There are 13 crystals of space group P-4m2 to choose from. We want one with a band gap of 0.58 eV, give or take 0.06 eV. We calculate one candidate at a time with r2SCAN in the unnamed plane-wave code. Below is the mean nearest-neighbour distance of each candidate. These numbers are from earlier calculations.

<table>
<tr><th>candidate</th><th>mean nearest-neighbour distance (Å)</th></tr>
<tr><td>Li2CuAgS2</td><td>2.48</td></tr>
<tr><td>Nb5VNi2</td><td>2.56</td></tr>
<tr><td>Al3AgAs2Te2</td><td>2.56</td></tr>
<tr><td>HfTiO4</td><td>1.97</td></tr>
<tr><td>InAgSe2</td><td>2.62</td></tr>
<tr><td>ZrTiCo2As2</td><td>2.45</td></tr>
<tr><td>Zr2CuSb3</td><td>2.89</td></tr>
<tr><td>ScInN2</td><td>2.12</td></tr>
<tr><td>ZnCuS2</td><td>2.27</td></tr>
<tr><td>Ni3Cu3Sb2</td><td>2.66</td></tr>
<tr><td>Zr2AlSb3</td><td>2.91</td></tr>
<tr><td>HgCdTe2</td><td>2.84</td></tr>
<tr><td>Ti2Al2NiCu2Pt</td><td>2.58</td></tr>
</table>

Among crystals of space group P-4m2, a larger mean nearest-neighbour distance mostly goes with a smaller band gap. This is known from earlier results. It guided my choice. Our first candidate is ScInN2, with a calculated band gap of 1.62 eV. The value is too high, so the next crystal needs a larger mean nearest-neighbour distance. We try ZrTiCo2As2 (2.45 Å) and get 1.25 eV. Since the result is too high, we look for a larger mean nearest-neighbour distance. InAgSe2 has 2.62 Å. Its result is 0.19 eV. Since the result is too low, we look for a smaller mean nearest-neighbour distance. Nb5VNi2 has 2.56 Å. Its result is 0.00 eV. For Nb5VNi2, the result went the wrong way. The rule of thumb does not hold here. The mean nearest-neighbour distance alone does not decide the result. The search goes on. Since the result is too low, we look for a smaller mean nearest-neighbour distance. Li2CuAgS2 has 2.48 Å. Its result is 0.56 eV. It meets the target within the tolerance. The search needed five runs to find this crystal.